**Determination of the strain along [100] under uniaxial stress at which Hf5NbN6 (C2/m) attains a target transverse strain**

It was to be determined at which strain along [100] under uniaxial stress the transverse strain of Hf5NbN6 (C2/m) comes to -0.486 % within 0.050 %. Calculations were performed with VASP at the PBEsol level. For this search, computations are limited to the settings -2, -1, +1 and +2 %.

The starting point was -2 %, for which 0.544 % was found.

A value that is too high has been obtained up to this point. Since a crystal that is stretched in one direction usually shrinks across it, the setting +1 % is selected next, and the result is -0.254 %.

The last two results, joined by a straight line, place the target at about +1.9 %. At +2 %, the nearest setting available, -0.497 % was obtained.

This lies within the tolerance, and the search is ended.

A record of the runs, in the order in which they were made, is given below.

| strain (%) | transverse strain (%) |
|---|---|
| -2 | 0.544 |
| 1 | -0.254 |
| 2 | -0.497 |